## Which of the sheets that contain bismuth reaches the wanted interlayer binding energy

Which of 13 sheets that contain bismuth has an interlayer binding energy of 0.22 J/m², within 0.01 J/m²? The interlayer binding energy is calculated with PBE+D3(BJ) in GPAW, one candidate at a time.

Previous calculations provide the layer spacing for all candidates:

| candidate | form | layer spacing (Å) |
|---|---|---|
| Bi2TeSe2 | parallel, Se over Te | 9.69 |
| Bi2Se2S | parallel, Se over S | 9.41 |
| BiSbTe3 | turned 180°, Te over a deeper Te | 10.27 |
| ScBiTeSe2 | turned 180°, Te over a deeper Se | 9.81 |
| Bi2Se3 | parallel, Se over Se | 10.54 |
| Bi2Te2Se | turned 180°, Te over Bi | 10.12 |
| InBiPBr | turned 180°, Bi over In | 7.99 |
| BiSbTe2Se | parallel, Te over Se | 9.90 |
| Bi2Te2S | parallel, Te over Te | 10.85 |
| BiSbSe3 | parallel, Se over Se | 10.46 |
| Bi2Te3 | turned 180°, Te over a deeper Te | 10.36 |
| BiAsTeSe2 | parallel, Te over Se | 10.46 |
| BiSbTeSe2 | parallel, Se over Sb | 10.02 |

Among sheets that contain bismuth, a larger layer spacing mostly goes with a lower interlayer binding energy, according to earlier results. The search uses this as a guide.

First comes Bi2Se2S, with an interlayer binding energy of 0.39 J/m². The result is above the target. A crystal with a larger layer spacing is next, Bi2Se3 at 10.54 Å, and it gives 0.22 J/m². That settles it: this is the crystal that was looked for.